Calculations with PET-OMAD-S, performed with UPET 0.3.1, are used to establish at which share of Al replaced by In the formation energy of Al3BSb2As2 (Amm2) comes to 0.089 eV/atom within 0.007 eV/atom. The settings open to calculation are restricted to 0, 33.3, 66.7 and 100 %.

The search is begun at 0 %, where -0.005 eV/atom is obtained.

A value that is too low was obtained in the first run, which used the end point of the range of settings. The remaining settings all lie on one side of it, and 66.7 % is taken next. It gives 0.087 eV/atom.

With this result the target of 0.089 eV/atom is reached within the tolerance, and the search is ended.